Calculations with LDA in Quantum ESPRESSO were used to determine at which pressure the lattice parameter c of ZrSiC2 (R3m) came to 16.67 Å, within 0.02 Å. Only the settings 0, 5, 10 and 20 GPa were available for the runs.

The first value obtained, at 0 GPa, was 16.78 Å. The value so far was too high. Since pressure usually shortens the lattice parameters, the next run used 5 GPa, which gave 16.66 Å. That value was close enough to 16.67 Å, and no further runs were made. In total the search took two runs. Interpolating between the runs, exactly 16.67 Å would have been reached at about 4.58 GPa.